## Matching the density of Pt2Si (P-62m) to a goal through the biaxial strain in the (0001) plane

Using PBEsol in the unnamed code, we look for the biaxial strain in the (0001) plane that brings the density of Pt2Si (P-62m) to 16.22 g/cm³, with a tolerance of 0.01 g/cm³. The available settings are limited to -4.5, -3, -1.5 and 0 %.

At −4.5 %, the first calculation yields 16.38 g/cm³. Our current value is too high, and stretching a crystal usually lowers its density. The search therefore moves to −3 %, which gives 16.34 g/cm³. The step was in the right direction, so we keep going and run at −1.5 %. The result is 16.22 g/cm³. The search is complete after three runs. The setting −1.5 % gives 16.22 g/cm³, which meets the target of 16.22 g/cm³.